Using ABINIT 10.8.3 with LDA, we search for the share of In replaced by Ga giving InP (zinc blende) a volume per atom of 21.81 Å³, within 0.30 Å³. Runs can only be done at 0, 25, 50, 75 and 100 %.

Starting at 100 %, the calculation yields 19.55 Å³. Since the opening run used a limiting setting and its value was too low, only one side is left to try. Running 75 % next gives 20.76 Å³. From a straight line through the two latest results, the target should lie near 53 %. The closest setting, 50 %, gives 22.01 Å³. Since this falls within the tolerance, no further run is needed.